Search among crystals that contain oxygen for a given effective electron mass

Which of 11 crystals that contain oxygen has an effective electron mass within 0.07 mₑ of 1.88 mₑ? Candidates are calculated one by one with PBE+U in the unnamed code. For each candidate, the band gap from earlier calculations is given below.

\begin{tabular}{lr}
\hline
candidate & band gap (eV) \\
\hline
AlInCu2O4 (P-3m1) & 1.431 \\
HfTi2Pb3O9 (P4/mmm) & 2.213 \\
HfGeO4 (P-42\_1m) & 2.279 \\
La2HfPbO6 (R-3) & 2.584 \\
Li3InCo2O6 (C2/m) & 2.607 \\
ScAlCu2O4 (P-3m1) & 2.546 \\
Sr2TiSnO6 (P4/mmm) & 2.298 \\
TiSiO4 (F-43m) & 4.103 \\
ZrTi2Pb3O9 (P4/mmm) & 2.206 \\
La2SnPbO6 (R-3) & 2.583 \\
ZrSiO4 (F-43m) & 4.891 \\
\hline
\end{tabular}

To steer the search, the trend from earlier results for crystals that contain oxygen is used. Where the band gap is larger, the effective electron mass is mostly larger as well. The search starts with ZrTi2Pb3O9, which gives 0.98 mₑ. To bring the value up, Li3InCo2O6 is calculated next, with a larger band gap of 2.607 eV. It yields 1.91 mₑ. At 1.91 mₑ, Li3InCo2O6 reaches the target. In total, two runs were needed.